Search over share of Zn replaced by Mg for a target band gap in ZnO (wurtzite)

At which share of Zn replaced by Mg does the band gap of ZnO (wurtzite) come to 2.43 eV, within 0.10 eV? Calculations with HSE06@PBE in GPAW are used to answer this. Relaxation of the crystal structures had been done beforehand with PBE. The available settings were limited to 0, 16.7, 66.7, 83.3 and 100 %.

At 66.7 %, the first run yields 4.16 eV. Since the value is above the target and a single run gives no direction, a second run follows at 83.3 %, giving 4.56 eV.

Reversing direction, the next run is made at 16.7 % and gives 2.86 eV. The last step went the right way but not far enough, so the next run is at 0 %, further on. It gives 2.45 eV. Here the target of 2.43 eV is met within the tolerance, after four runs in total.